Among 13 crystals of four elements, a crystal with a band gap of 3.712 eV, within 0.100 eV, is sought. Candidates are calculated one after another with WC, using SIESTA 5.4.2.

Values of the formation energy from earlier calculations are available for all candidates and are collected below.

| candidate | structure | formation energy (eV/atom) |
|---|---|---|
| AlSb6As3P4 | R3m | 0.15 |
| ZrTiMo4N6 | P3m1 | -1.13 |
| MgZnCdS3 | P3m1 | -0.96 |
| Ba2ZnB2O6 | R-3m | -2.67 |
| ZrHf2SiO8 | Pm | -3.41 |
| InNi2CuSb | P3m1 | -0.05 |
| NaSc2AuO4 | C2/m | -2.62 |
| BaSrHf2O6 | Fm-3m | -3.58 |
| HfTaVN3 | P3m1 | -1.58 |
| Zr4Sn2CN | P-3m1 | -1.15 |
| Mg2Zn2SeS3 | P3m1 | -1.08 |
| Cs2GeSnI6 | P4/m | -1.23 |
| GeSnTeSe | R3m | -0.30 |

The choice of the next candidate is guided by earlier results for crystals of four elements, in which a higher formation energy is mostly accompanied by a smaller band gap.

The first candidate is AlSb6As3P4, with a calculated band gap of 0.000 eV. Because the result lies below the target, the choice falls on a crystal with a lower formation energy, namely Ba2ZnB2O6 (-2.67 eV/atom). The calculated value is 3.731 eV. The crystal thus meets the target of 3.712 eV, and the search concludes.